**Share of Fe replaced by Ni as a handle on the lattice parameter a of Al3Fe5 (Cmmm)**

Here's the question: at which share of Fe replaced by Ni does the lattice parameter a of Al3Fe5 (Cmmm) reach 5.8038 Å, to within 0.0100 Å? We answer it with PET-OMat-S calculations in UPET 0.3.1. Our options for the calculation are 0, 20, 60, 80 and 100 %. Any answer has to be one of these.

Starting with 60 %, the result is 5.7769 Å. That's too low, and from one run we can't tell which way to move, so the next run is at 0 %. It gives 5.7076 Å. A linear estimate from the last two runs points to about 83 %. Taking the nearest available setting, 80 %, we get 5.8020 Å. So we are within the tolerance of the target and can stop here.